We want to find the strain along [001] under uniaxial stress at which BN (zinc blende) has a density of 3.483 g/cm³, allowing 0.004 g/cm³ either way. Each run is a calculation with TM in VASP. Runs are available at 0, +1.2, +2.4 and +3.6 % and at no other settings.

The first run, at 0 %, gives 3.507 g/cm³.

A value that is too high can be corrected with some basic physics: stretching a crystal usually lowers its density. So we move to +2.4 %. This gives 3.454 g/cm³.

A linear estimate from the last two runs points to about +1.1 %. The nearest setting available is +1.2 %, and there the result is 3.481 g/cm³.

That is within the tolerance, and no further runs are needed.